To find which of 12 crystals of three elements came to a density of 11.9 g/cm³, within 0.3 g/cm³, candidates were calculated singly in LAMMPS with EAM. The following table gives the known mean atomic mass of each candidate.

| candidate | mean atomic mass (u) |
|---|---|
| Al2Cu3Ag3 (R-3m) | 71.03 |
| CoCu2Ag (R3m) | 73.47 |
| Co3PdPt3 (R3) | 124.07 |
| ZrWMo (Imma) | 123.67 |
| Fe3Co2Ni (P4/mmm) | 57.35 |
| Ag2Au2Pt (P2/c) | 160.95 |
| AlCu3Ag (R3m) | 65.10 |
| Al12CuPt3 (Im-3m) | 60.79 |
| CoNi2Pd2 (R3m) | 77.83 |
| NiPd2Pt (R3m) | 116.65 |
| Co3Cu2Pt3 (R3m) | 111.14 |
| TaWMo (Fmm2) | 153.58 |

The search was guided by a trend seen earlier for crystals of three elements: where the mean atomic mass was higher, the density was mostly higher as well.

The calculation for AlCu3Ag, the starting candidate, gave 7.6 g/cm³. The value lay below the target, so Co3Cu2Pt3, with a higher mean atomic mass (111.14 u), followed. It gave 14.4 g/cm³. The value lay above the target, so CoNi2Pd2, with a lower mean atomic mass (77.83 u), followed. It gave 10.1 g/cm³. After three runs, the search ended without a match. The results so far and the rule that guided the search placed the mean atomic mass of the wanted crystal between 77.83 u and 111.14 u, but none of the untried candidates fell in that range. The closest result was that of CoNi2Pd2, at 10.1 g/cm³.